This memo tracks a search on Mn3Co3Pt2 (P4mm). The strain along [110] under uniaxial stress is varied until the volume per atom is 13.02 Å³ within 0.01 Å³. All runs use PET-OMat-S in UPET. The calculations cover -2.4, -1.2, 0, +1.2 and +2.4 %. No other settings are available.

At -1.2 %, the first calculation gives 13.09 Å³.

The last result was too high. The next step follows because stretching a crystal usually gives it more volume. It is -2.4 %, which gives 13.02 Å³. The result is close enough to 13.02 Å³. The search ends here, after two runs.